Our goal was a volume per atom of 11.718 Å³, within 0.020 Å³, for Gd2MoSiO8 (I-4). The question was which biaxial strain in the (001) plane gave this, and we found out by calculation with PBEsol in VASP. We could only run calculations at -1.5, -0.75, 0, +0.75 and +1.5 %, so we limited the search to these settings.

At 0 %, the first calculation gave 11.823 Å³.

We were too high at this stage. Since stretching a crystal usually gives it more volume, we moved to -0.75 %, on the side that should correct this. That run gave 11.726 Å³. That was close enough, and the search ended here.